**Screening crystals that contain oxygen for a given elastic constant C11**

Which of the 13 crystals that contain oxygen has an elastic constant C11 of 262 GPa, to within 10 GPa? Calculations with PBE in the unnamed code answer this, taking one candidate at a time. Earlier calculations give the following values of formation energy for the candidates.

| candidate | structure | formation energy (eV/atom) |
|---|---|---|
| YCd4AsO4 | P4/mmm | -1.2356 |
| HfTiPb2O6 | P4mm | -2.4031 |
| CaHf2PbO6 | P4/mmm | -2.8220 |
| SnPbO3 | cubic perovskite | -1.3181 |
| CsLiMoO4 | F-43m | -2.2061 |
| LuSc2AlO6 | R3 | -3.3061 |
| RbKCd2O3 | R-3m | -0.7765 |
| AlInO3 | R-3c | -2.1646 |
| FeAgC2O6 | R-3 | -1.1353 |
| Li2TaNbO6 | R-3 | -2.6210 |
| Sc3InO6 | R-3 | -2.9980 |
| BaSrPb2O6 | P4/mmm | -1.6074 |
| Sr2ZrMnO6 | P4/mmm | -2.7464 |

Earlier results for crystals that contain oxygen show that those with a higher formation energy mostly have a lower elastic constant C11. This guides the choice of the next candidate.

1. Calculation begins with Sr2ZrMnO6, which gives 298 GPa.
2. Too high. Next: HfTiPb2O6, with a higher formation energy (-2.4031 eV/atom). Result: 235 GPa.
3. From a straight line through the two latest results, the formation energy sought is about -2.5502 eV/atom, so Li2TaNbO6, whose formation energy of -2.6210 eV/atom is nearest among those remaining, is calculated next. It gives 263 GPa.

The tolerance is met, and this crystal is the one looked for. The search took three runs.